## Screening crystals that contain aluminium by Young's modulus

Here the question is which of 11 crystals that contain aluminium reaches a Young's modulus of 78.06 GPa, within 0.70 GPa. We answer it by calculating one candidate after another with GFN1-xTB in tblite 0.8.0. For each candidate, earlier calculations already provide the mean nearest-neighbour distance. The following table summarises these values.

```
candidate     structure  mean nearest-neighbour distance (Å)
AlGa3In2AsP5         P1                                2.426
AlGa5As6             Pm                                2.472
AlIn4AsP4          Imm2                                2.525
AlGa4As4N         I-4m2                                2.360
Al7GaAs4P4         Pmm2                                2.394
Al2Ga5As5P2         R3m                                2.443
Al4In4P7N            Cm                                2.353
Al5GaAs5P            Cm                                2.406
AlGa5As5P            Pm                                2.459
AlGa3SbAsP2        Pmm2                                2.450
AlGa2As3           Imm2                                2.444
```

The choice follows a trend from earlier results for crystals that contain aluminium: those with a larger mean nearest-neighbour distance mostly have a lower Young's modulus.

1. The first candidate is AlIn4AsP4, and its Young's modulus is 62.47 GPa.
2. Too low, so we pick a crystal with a smaller mean nearest-neighbour distance. The choice is Al5GaAs5P, at 2.406 Å, which gives 78.00 GPa.

This meets the target of 78.06 GPa, so this crystal is the one sought.